Calculations with PBE, run in CP2K 2026.2, are used to find the biaxial strain in the (001) plane that gives Fe (bcc) a maximum atomic spin moment of 2.197 μB within 0.003 μB. The runs are restricted to the settings -1.5, 0, +1.5 and +3 %. Intermediate values cannot be computed.

Starting at -1.5 %, the result is 2.189 μB. Since the first run was made at an extreme setting and returned a value that was too low, the search can continue in one direction only. The next run used 0 % and gave 2.197 μB. This is within the tolerance, and the search ends here.